Searching crystals of two elements for a given minimum direct gap

The question is which of 9 crystals of two elements has a minimum direct gap of 3.294 eV, within 0.200 eV. I calculated the minimum direct gap with HSE06 in the unnamed plane-wave code, one candidate at a time. The structures themselves come from an earlier relaxation with PBEsol, not with the method used here. These are the candidates, along with their mean atomic mass, which is already known:

```
candidate,mean atomic mass (u)
MnF2 (rutile),31.0
Si3Ge (P2_1/m),39.2
Li2O (Pn-3m),10.0
FeF2 (rutile),31.3
CaTe (NiAs type),83.8
GeO2 (P3_121),34.9
WSi2 (P6_222),80.0
Si7Sn (Cm),39.4
SnO2 (P3_121),50.2
```

What helps here is that, in earlier results for crystals of two elements, a higher mean atomic mass has mostly come with a smaller minimum direct gap. So the mean atomic mass can guide which one to check.

CaTe comes first, at 2.779 eV. That's below the target. Next is SnO2, whose mean atomic mass is lower at 50.2 u, and it gives 3.351 eV. It's within the tolerance, so this is the one. Total: two runs.